Which of 15 crystals of space group P3m1 has a minimum direct gap of 2.9 eV, within 0.1 eV? The minimum direct gap is calculated with HSE03 in VASP 6.6.1, one candidate at a time. Relaxation of the structures was done earlier, using LDA. The known mean atomic masses of the candidates are listed below.

| candidate | mean atomic mass (u) |
|---|---|
| ScInN2 | 47 |
| Ga2AsP | 61 |
| Al2GaSbAs2 | 66 |
| GaInN2 | 53 |
| Al2AsP | 40 |
| Al3In3Sb5As | 92 |
| B3AsPN | 25 |
| Y2Al3GaN6 | 34 |
| In2AsP | 84 |
| Al3GaIn2N6 | 39 |
| Al2GaSbP2 | 51 |
| InBN2 | 38 |
| Sc2Al3GaN6 | 27 |
| InAlN2 | 42 |
| Al5BPN5 | 21 |

Among crystals of space group P3m1, a higher mean atomic mass mostly goes with a smaller minimum direct gap, according to earlier results. The search uses this as a guide. First comes Al2AsP, with a minimum direct gap of 2.4 eV. The result is below the target. A crystal with a lower mean atomic mass is next, Sc2Al3GaN6 at 27 u, and it gives 2.9 eV. That matches the target of 2.9 eV, so this is the crystal sought. The search stops here.